Out of 14 crystals of two elements we seek one whose basal-plane lattice thermal conductivity at 300 K is 38.24 W/(m K) to within 8.00 W/(m K), computing the basal-plane lattice thermal conductivity at 300 K for one candidate at a time with r2SCAN in VASP. The table below summarises the transverse speed of sound for each candidate, taken from earlier calculations.

```
candidate  structure  transverse speed of sound (km/s)
SiC           P6_3mc                              7.96
SiGe           P-6m2                              3.94
SiO2          rutile                              7.31
Al2O3           R-3c                              6.49
ZrO2        P4_2/nmc                              3.52
Si7C           I-42m                              5.80
TeO3            R-3c                              4.30
AlP         wurtzite                              4.64
CdS         wurtzite                              1.90
SiO2          P3_221                              4.11
MoN2        P6_3/mmc                              5.47
SnO2        I4_1/amd                              3.03
AlN         P4_2/mnm                              5.86
SnO2          rutile                              3.79
```

Earlier results for crystals of two elements show that those with a higher transverse speed of sound mostly have a higher basal-plane lattice thermal conductivity at 300 K. This guides the choice of the next candidate.

We start with SnO2 (I4_1/amd). Its basal-plane lattice thermal conductivity at 300 K comes out as 27.06 W/(m K).

Since the value is too low, the next crystal should have a higher transverse speed of sound. The choice is SnO2 (rutile), at 3.79 km/s, and it yields 38.86 W/(m K).

That is within the tolerance, so this is the crystal the search was meant to find.